Searching among crystals that contain selenium for a given density

Among 12 crystals that contain selenium, we seek one with a density of 7.8 g/cm³ (within 0.2 g/cm³). Candidates are calculated singly, with PBEsol in SIESTA 5.4.2, until one meets this. As a guide, the table below shows the mean atomic mass of each candidate, known beforehand.

```
candidate       structure  mean atomic mass (u)
MgHgSe2            P6_3mc                 95.71
In4GeSb2Se          I-42m                106.80
ZnCdSe2            P6_3mc                 83.93
GaAgSeO               R3m                 68.14
RbLuSe2              R-3m                104.59
Pb2SeS               Pmmn                131.36
Li2Se        antifluorite                 30.95
PbSe            rock salt                143.09
Cd2Hg6Se3S5          P3m1                114.10
Mg3HgSe2S2           Amm2                 61.95
MgPbSeS              P3m1                 85.63
Hg3Te2Se             P3m1                155.99
```

The choice is guided by earlier results for crystals that contain selenium, in which those with a higher mean atomic mass mostly have a higher density as well.

For the first candidate, Li2Se, the density comes out at 2.9 g/cm³. Since the value falls short of the target, the next candidate should have a higher mean atomic mass. This is Pb2SeS, at 131.36 u, which yields 7.9 g/cm³. That matches the target, 7.8 g/cm³, and the search ends here.